**Candidates from films with (100) faces with a prescribed ionisation energy**

We sought, among 11 films with (100) faces, a crystal with an ionisation energy of 7.33 eV, within 0.10 eV. The ionisation energy was calculated for one candidate at a time with HSE06@PBE in GPAW 26.7.0. The atomic positions and cell parameters used were those obtained from a previous PBEsol relaxation.

Each candidate's band gap is already known from earlier calculations, and the values are tabulated as follows.

| candidate | crystal structure | film | band gap (eV) |
|---|---|---|---|
| Si2CN4(100) | Aea2 | 13.8 Å | 5.155 |
| Ag3PS4(100) | Pmn2_1 | 11.3 Å | 2.925 |
| AlGaS3(100) | C2/m | 7.6 Å | 1.802 |
| ZrO2(100) | – | 9 Å, Zr at the surface | 4.894 |
| AlGa2P3(100) | I-4m2 | 5.8 Å | 1.085 |
| NaLaCd4P4(100) | P2/m | 7.0 Å | 1.686 |
| K2PtH4(100) | I4/mmm | 14.2 Å | 3.647 |
| HfO2(100) | Pca2_1 | 5.2 Å | 5.922 |
| GePbSeS(100) | Pmn2_1 | 8.0 Å | 1.384 |
| LaBiSe2O(100) | P4/nmm | 8.2 Å | 1.519 |
| CsRbO2(100) | Imm2 | 4.2 Å | 2.418 |

The choice of the next candidate draws on earlier results for films with (100) faces, in which a larger band gap was mostly accompanied by a higher ionisation energy. The first calculation, for CsRbO2(100), yields an ionisation energy of 3.23 eV. The value lies below the target. The next candidate, HfO2(100), has a larger band gap of 5.922 eV and yields 8.65 eV. A linear estimate from the two most recent results places the target near a band gap of 5.069 eV. The nearest remaining candidate is Si2CN4(100), with 5.155 eV, which yields 7.47 eV. The last two results, connected by a straight line, point to a band gap of around 5.064 eV. Of those remaining, ZrO2(100) lies nearest at 4.894 eV and yields 6.27 eV. After four runs, the search was stopped without a match. On the basis of the results obtained and the rule used to guide the search, the crystal sought should have a band gap between 4.894 eV and 5.155 eV, but none of the untried candidates falls within this range. The closest value found was that of Si2CN4(100), at 7.47 eV.